Calculations with PBE in VASP search 10 crystals that contain ruthenium for a density of states near the Fermi level of 0.328 states/eV per atom, within 0.030 states/eV per atom. One candidate is calculated at a time. The table lists the candidates with their known mean atomic mass.

| candidate | mean atomic mass (u) |
|---|---|
| Al2NiPtRu (I4mm) | 81.8 |
| CoRhRu (Imm2) | 87.6 |
| TaRu3 (Cu3Au type) | 121.0 |
| Al3CoNiRu (P3m1) | 49.9 |
| HfTiRuN3 (P3m1) | 61.6 |
| AlGaCoRu (P4mm) | 64.2 |
| Cr2PdRuP4 (P-3m1) | 54.4 |
| NiCuRu (P3m1) | 74.4 |
| Y2AlRuO6 (Fm-3m) | 40.2 |
| Co4CuRu (C2/m) | 66.7 |

For crystals that contain ruthenium, earlier results link a higher mean atomic mass with a higher density of states near the Fermi level in most cases. The choice of the next candidate followed this rule.

1. The search starts with HfTiRuN3. The result is 0.445 states/eV per atom.
2. This exceeds the target. Al3CoNiRu is chosen next, since its mean atomic mass of 49.9 u is lower. The result is 0.455 states/eV per atom.
3. The result for Al3CoNiRu moved away from the target. This goes against the rule of thumb. The mean atomic mass is not all that counts. The search continues. As the result exceeds the target, the search turns to a crystal with a lower mean atomic mass, namely Y2AlRuO6 (40.2 u), and obtains 0.333 states/eV per atom.

Y2AlRuO6 meets the target with 0.333 states/eV per atom. The search took three runs.